The search covers 11 crystals that contain cadmium and stops at one whose mean nearest-neighbour distance is 2.053 Å, within 0.020 Å. Calculations use PET-OMat-S in UPET, one candidate per run.

For all candidates, the mean atomic mass is known beforehand:

| candidate | mean atomic mass (u) |
|---|---|
| Cd4Pt3 (C2/m) | 147.84 |
| ZnCdO2 (Pmn2_1) | 52.45 |
| CdCN2 (R-3m) | 38.11 |
| Zn5CdSe2S4 (P3m1) | 60.46 |
| MgCd2HgS4 (I-42m) | 72.24 |
| CdF2 (fluorite) | 50.14 |
| CdCu3O4 (Cm) | 45.88 |
| CdCu2O3 (P3m1) | 47.92 |
| MgCdO2 (P4/mmm) | 42.18 |
| MgCdHgS3 (P3m1) | 72.25 |
| Zn2Cd2Hg2Se3S3 (Pc) | 90.82 |

Among crystals that contain cadmium, a higher mean atomic mass mostly goes with a larger mean nearest-neighbour distance, according to earlier results. This guides the choice of candidates.

First calculated is CdCu3O4. Its mean nearest-neighbour distance comes out as 1.986 Å.

Too low. The next candidate, ZnCdO2, has a higher mean atomic mass of 52.45 u and gives 2.051 Å.

That is within the tolerance, which ends the search with this crystal.